Which of 15 crystals that contain barium has a formation energy of -0.42 eV/atom, within 0.10 eV/atom? We compute the formation energy one candidate at a time with r2SCAN in GPAW.

Each candidate's volume per atom, from earlier calculations:

```
candidate                  volume per atom (Å³)
BaGeO3 (cubic perovskite)                 12.11
BaWMoPbO8 (I-4)                           15.90
BaRuO3 (cubic perovskite)                 13.04
BaTi2PbO6 (P4/mmm)                        12.54
Ba2TaInO6 (Fm-3m)                         14.38
Ba2CuAuAs2 (P-6m2)                        26.74
BaBiO3 (C2/m)                             16.62
BaPd2As2 (I4/mmm)                         21.52
BaMg2Pb (P4/mmm)                          32.47
BaGaSn4 (P3m1)                            29.09
BaCaTi2O6 (P4/mmm)                        12.17
BaBe2Sb2 (I4/mmm)                         24.56
BaSb2 (P6/mmm)                            36.65
BaF2 (fluorite)                           19.99
Ba2In2O5 (Ima2)                           17.13
```

Earlier results for crystals that contain barium show that those with a larger volume per atom mostly have a higher formation energy, which guides the choice.

We start with BaCaTi2O6, which gives -3.36 eV/atom. Below the target, hence BaMg2Pb next, whose volume per atom of 32.47 Å³ is larger. Result: -0.11 eV/atom. A linear estimate from the last two results points to a volume per atom near 30.53 Å³, so we take BaGaSn4 (29.09 Å³), the nearest remaining, and get -0.25 eV/atom. The last two results, joined by a straight line, suggest a volume per atom of roughly 24.99 Å³. The remaining candidate nearest to it, BaBe2Sb2 at 24.56 Å³, yields -0.44 eV/atom. That matches -0.42 eV/atom within tolerance, and this crystal is the one looked for, found after four runs.